This search looked for an effective electron mass of 0.368 mₑ, within 0.070 mₑ, among 9 crystals that contain cobalt. The effective electron mass was computed candidate by candidate with PBE in Quantum ESPRESSO 7.5. The table below records the band gap of each candidate, taken from earlier calculations.

| candidate | structure | band gap (eV) |
|---|---|---|
| ZrCoBi | half-Heusler | 1.0 |
| VCoSi | half-Heusler | 0.6 |
| Zr4Co4Bi3Sb | P-43m | 1.0 |
| Zr2Co2BiSb | R3m | 1.0 |
| AlCo4CuSe8 | F-43m | 0.3 |
| Zr2Co2SbAs | R3m | 1.1 |
| Li2NbCo3O8 | R-3m | 0.9 |
| TiCoAs | half-Heusler | 1.3 |
| Zr2Co2SbP | R3m | 1.1 |

The search drew on earlier results for crystals that contain cobalt, in which a larger band gap mostly coincided with a larger effective electron mass.

The first candidate was Zr4Co4Bi3Sb, with a calculated effective electron mass of 1.684 mₑ.

The result lay above the target. The next candidate, VCoSi, had a smaller band gap (0.6 eV) and gave 0.354 mₑ.

This was the crystal sought, and the search for 0.368 mₑ ended after two runs.